The question was at which biaxial strain in the (001) plane the density of Y6ScInN8 (P2/m) reached 5.827 g/cm³, within 0.007 g/cm³. We answered it with PBE calculations in VASP 6.6.1. We could run the calculations at -0.5, 0, +0.5 and +1 % and at no other settings.

A first run at 0 % came out at 5.915 g/cm³. So far the result was too high. It is known that stretching a crystal usually lowers its density. That pointed to +0.5 % as the next setting. The run gave 5.871 g/cm³.

Fitting a straight line to the last two points gave about +1.00 %. At +1 %, the nearest available setting, the value was 5.827 g/cm³. The result was close enough to the target of 5.827 g/cm³. The search ended after three runs.